For VMnO4 (Cmmm), which biaxial strain in the (001) plane gives a volume per atom of 10.17 Å³, within 0.02 Å³? I find out by running PET-OMat-S calculations in UPET. You can choose among -2, -1, 0, +1 and +2 %, since these are the settings at which runs can be done.

I begin with 0 %, which yields 10.04 Å³. The current result is too low. I use the fact that stretching a crystal usually gives it more volume to choose the side, and run +1 %. The result is 10.16 Å³. That is within the tolerance, which ends the search.